## Finding the biaxial strain in the (001) plane that gives Ta2O5 (Pmm2) a chosen mean nearest-neighbour distance

Our goal: tune the biaxial strain in the (001) plane until the mean nearest-neighbour distance of Ta2O5 (Pmm2) comes to 1.918 Å, to within 0.001 Å. Each run is a PET-OMAD-S+D3(BJ) calculation done in UPET. Keep in mind that runs are possible only at -3, -2, -1 and 0 %, and at no other setting.

At 0 %, our first calculation comes out at 1.925 Å.

The result is too high. It helps to recall that stretching a crystal usually moves its atoms apart. Following that, we try -2 %, which gives 1.910 Å.

If we draw a straight line through the last two points, it hits the target near -0.9 %. So we run at -1 %, the closest available setting, and get 1.918 Å.

This is close enough to 1.918 Å, and we can stop after three runs.